### Selecting one of the crystals that contain aluminium by volume per atom

Which of 14 crystals that contain aluminium has a volume per atom of 9.1 Å³, within 0.6 Å³? I calculated the volume per atom with PBE in VASP, one candidate at a time. For all candidates, the mean atomic mass was known beforehand. It is listed here.

| candidate | mean atomic mass (u) |
|---|---|
| Mn3AlN (Cmmm) | 41 |
| Al3Si2I (R-3m) | 44 |
| AlIn2Sb2As (I4/mmm) | 96 |
| CrAl2N3 (P3m1) | 25 |
| Al3Ga4N7 (P1) | 33 |
| Al4Ni3Pd (I4/mmm) | 49 |
| Al3Si2I (P-4m2) | 44 |
| Al2O (Fmmm) | 23 |
| RbAl3 (Cu3Au type) | 42 |
| AlP (P4_2/mnm) | 29 |
| Al3Ag5 (P6/mmm) | 78 |
| Al6Co5Ni (P4/mmm) | 43 |
| Al2O3 (P2_1/m) | 20 |
| AlNi (WC type) | 43 |

For crystals that contain aluminium, earlier results indicate that a higher mean atomic mass mostly goes with a larger volume per atom, and I chose the candidates with this in mind.

My first calculation was for Al2O. The result is 15.4 Å³.

The result lies above the target, so the next candidate was Al2O3, with a lower mean atomic mass of 20 u. Its result is 9.3 Å³.

This crystal meets the target of 9.1 Å³, and I ended the search here.